The question is which share of Ge replaced by Si brings the volume per atom of Ge5Sn3 (R3) to 24.1 Å³ within 0.1 Å³. I calculate this with PBE in GPAW. I could only run the calculations at 0, 20, 60, 80 and 100 %.

The run at 80 % comes first and gives 23.5 Å³. As the value is too low and one run leaves the direction open, my second run is at 20 %, with 25.1 Å³.

From a straight line through the last two points, the target should lie at about 57 %. The closest setting I can use is 60 %, and it gives 24.1 Å³. That is close enough to the target of 24.1 Å³, and the search ends here.